**Screening crystals that contain niobium for a given density**

Which of 16 crystals that contain niobium has a density of 3.4 g/cm³, within 0.4 g/cm³? To answer this, candidates are calculated one after another using r2SCAN in VASP.

Each candidate's mean atomic mass is known beforehand and is given in the table below.

```
candidate	mean atomic mass (u)
NbW (Amm2)	138
KNaNb2O6 (Pmma)	34
TiNb2N3 (P-3m1)	46
TaNb4N5 (P-6m2)	62
ZrNbC2 (Pmmn)	52
ZrNb2N3 (C2/m)	53
Ba2HfNbO6 (P4/mmm)	64
TaNbBi2 (Imm2)	173
Nb4TlO5F (P4/mmm)	61
Ti9Nb (P-6m2)	52
Ta2NbCN2 (Amm2)	82
TaNbIr6 (P-6m2)	178
TaNb2BiO10 (Amm2)	53
Nb7Ni6 (R-3m)	77
K3NbO8 (I-42m)	28
NaNb2BiO6 (Fm-3m)	51
```

Previous results show a tendency, within crystals that contain niobium, for a higher mean atomic mass to go with a higher density. This informs the order in which candidates are examined.

KNaNb2O6 is taken first, and its density is 4.6 g/cm³. With the value above the target, a candidate with a lower mean atomic mass is needed, and K3NbO8 (28 u) gives 3.1 g/cm³. With this the search is complete after two runs: this is the crystal required.